# Search over pressure for a set lattice parameter b in Zr2TiGeO8 (Cm)

Target: a lattice parameter b of 3.760 Å for Zr2TiGeO8 (Cm), within 0.007 Å. The setting varied is pressure, and each run uses r2SCAN in VASP 6.6.1. Calculations are restricted to 0, 5, 10, 15 and 20 GPa, with no values in between.

The first run, at 10 GPa, gives 3.774 Å. Current value: too high. As pressure usually shortens the lattice parameters, the search turns to 20 GPa, which returns 3.704 Å. With the target bracketed by 10 GPa and 20 GPa, the next run is at 15 GPa, which gives 3.739 Å. Between 10 GPa and 15 GPa the result crosses 3.760 Å, but no available setting gets close enough. The nearer of the two is 10 GPa (3.774 Å). A straight-line estimate places the target at about 12.0 GPa.